The task was to determine at which pressure HfMoO5 (I4mm) has a density of 4.639 g/cm³ to within 0.010 g/cm³. I answered it with PET-OMat-S runs in UPET. I can only run calculations at the following settings: 0, 2.5, 5 and 7.5 GPa.

Starting point: 0 GPa, result 4.341 g/cm³.

At this point the result is too low. I know that pressure raises the density, so the next setting to try is 2.5 GPa. It gave 4.434 g/cm³.

The linear estimate from the two latest runs is 8.0 GPa. Taking the nearest setting, 7.5 GPa, I obtained 4.639 g/cm³.

The result lies within the tolerance of the target, so no further runs are needed.